Setting biaxial strain in the (0001) plane so that W2Mo2TeSe7 (P3m1) has the wanted mean nearest-neighbour distance

Target: a mean nearest-neighbour distance of 2.5625 Å for W2Mo2TeSe7 (P3m1), with a tolerance of 0.0010 Å. The setting to vary is the biaxial strain in the (0001) plane, and the calculations use PBE+D3(BJ) in VASP. Only the settings 0, +1, +2 and +3 % are available, so the search is limited to these values.

At 0 %, the first result is 2.5490 Å. Our value is too low, and stretching a crystal usually moves its atoms apart. The search therefore moves to +1 %, where we get 2.5553 Å. The linear estimate from the last two runs puts the target near +2.1 %. We run at +2 %, the closest setting available, and get 2.5621 Å. The value lies within the tolerance of the target, so no further runs are needed.

The table below lists all runs described above, in the order in which they were made.

```
strain (%),mean nearest-neighbour distance (Å)
0,2.5490
1,2.5553
2,2.5621
```